**Finding the strain along [1-100] under uniaxial stress that gives MnGaPt (P6_3/mmc) the wanted transverse strain**

We want to find the strain along [1-100] under uniaxial stress at which MnGaPt (P6_3/mmc) has a transverse strain of 0.378 %, within 0.040 %. The runs are done with PBEsol in the unnamed plane-wave code. Keep in mind that calculations are available only at -1, -0.5, +0.5 and +1 %, so the answer has to be one of these settings.

The calculation at +1 % comes out at −0.378 %. So far the result is too low. Recall that a crystal that is stretched in one direction usually shrinks across it. Following that, we try +0.5 % next and obtain −0.185 %. A linear estimate from the last two points puts the target near −0.96 %. We take the closest setting, −1 %, and obtain 0.375 %. This is within the tolerance, so the search stops here.